The task is to find the biaxial strain in the (010) plane at which the in-plane stress of Al2InAs2P (Imm2) reaches −1.826 GPa, to within 0.300 GPa. Calculations with PET-MAD-S 1.6 in UPET 0.3.1 are used to answer it. Runs are limited to -2.4, -1.2, +1.2 and +2.4 %, and no intermediate settings are available.

The initial run was made at −2.4 % and gave −3.400 GPa. With the current result too low, the search moves to −1.2 %, because more stretching needs more tensile stress. The new value is −1.655 GPa.

The result is within tolerance of the target of −1.826 GPa, and the search closes here. By interpolation between the runs, the value would be exactly −1.826 GPa at roughly −1.32 %.